Screening crystals that contain indium for a target effective electron mass

Which of 9 crystals that contain indium has an effective electron mass of 0.170 mₑ, within 0.005 mₑ? The candidates were calculated one at a time with PBEsol+D3(BJ) in GPAW 26.7.0 to answer this. Each structure entered these calculations after a prior relaxation with r2SCAN.

The following table gathers the band gap of the candidates, taken from earlier calculations.

| candidate | structure | band gap (eV) |
|---|---|---|
| Al2In6AsP7 | P3m1 | 0.88 |
| AlInAs2 | Cm | 0.55 |
| Al2InP2N | Imm2 | 0.85 |
| InAlSb2 | P3m1 | 0.32 |
| Ga3InSbP3 | Cm | 0.39 |
| AlInAsP | Cm | 1.03 |
| Al2InAsP2 | Imm2 | 1.15 |
| In2CdSe2S2 | C2 | 1.12 |
| AlGa2In3P6 | Cm | 0.93 |

Earlier results for crystals that contain indium show that those with a larger band gap mostly have a larger effective electron mass, and this guided the choice of candidates.

The first candidate is AlInAs2, whose effective electron mass comes out as 0.051 mₑ. Since the result lies below the target, the next candidate has a larger band gap. It is AlInAsP, at 1.03 eV, and it gives 0.095 mₑ. As the result falls short of the target, Al2InAsP2, with a larger band gap of 1.15 eV, is calculated next and gives 0.323 mₑ. A linear estimate based on the last two results suggests a band gap of about 1.07 eV. The nearest remaining candidate is In2CdSe2S2, at 1.12 eV, with a result of 0.142 mₑ. Taken together, the results so far and the rule guiding the search place the sought crystal at a band gap between 1.12 eV and 1.15 eV. None of the untried candidates falls in that interval, so the search ends here without a match. The nearest result was that of In2CdSe2S2, at 0.142 mₑ.